At which share of Sn replaced by Ge does the density of SnO2 (rutile) come to 7.094 g/cm³, within 0.040 g/cm³? Calculations with LDA in CP2K 2026.2 answer this. Runs are available only at the following settings: 0, 25, 50, 75 and 100 %.

At 50 %, the starting point, the result is 6.787 g/cm³. That is too low. One run does not show which way to go, so a second run follows at 25 %. It gives 6.968 g/cm³. A straight line through the last two runs reaches the target at about 8 %. The nearest available setting is 0 %, which gives 7.116 g/cm³. At 0 % the value is 7.116 g/cm³, which meets the target of 7.094 g/cm³. This took three runs in all.

The following table gathers every run described so far, listed in the order they were done.

```
share replaced (%),density (g/cm³)
50,6.787
25,6.968
0,7.116
```